At which pressure does InAs (wurtzite) reach a density of 5.589 g/cm³, within 0.020 g/cm³? Runs with PET-MAD-S 1.6 in UPET answer this. The available settings are 0, 1, 2 and 3 GPa, and no others can be run.

Starting at 0 GPa: 5.544 g/cm³. As pressure raises the density, a value that is too low calls for a step toward 2 GPa. That run gives 5.731 g/cm³. Between 0 GPa and 2 GPa the target is crossed, so 1 GPa is tried: 5.640 g/cm³. The target of 5.589 g/cm³ is bracketed by the neighbouring settings 0 GPa and 1 GPa, yet both results miss the tolerance. The nearer one is 0 GPa, giving 5.544 g/cm³. A straight line between them reaches 5.589 g/cm³ at about 0.5 GPa. No available setting meets the target.